Among 10 crystals of three elements, we calculate the minimum direct gap of one candidate at a time with vdW-DF3-opt1 in Quantum ESPRESSO, looking for one within 0.100 eV of 0.974 eV. The mean nearest-neighbour distance of every candidate is known from previous calculations. Here they are:

| candidate | structure | mean nearest-neighbour distance (Å) |
|---|---|---|
| SbTeI | P3m1 | 3.061 |
| BiTeI | P3m1 | 3.120 |
| Ca2SiO4 | I4/mmm | 1.938 |
| Cd2HgS3 | P3m1 | 2.537 |
| Mg3ZnS4 | P-43m | 2.384 |
| PTeI | P3m1 | 2.796 |
| GaAlP2 | I-42d | 2.366 |
| BaZnO2 | R-3m | 1.978 |
| AgGaS2 | P3m1 | 2.438 |
| AsTeI | P3m1 | 2.889 |

Earlier results for crystals of three elements offer a useful guide: those with a larger mean nearest-neighbour distance mostly have a smaller minimum direct gap.

The first candidate is Mg3ZnS4, with a minimum direct gap of 2.869 eV. The result is above the target, so we turn to a crystal with a larger mean nearest-neighbour distance, namely AsTeI (2.889 Å), which gives 1.046 eV. That settles it: this crystal is the one we were after.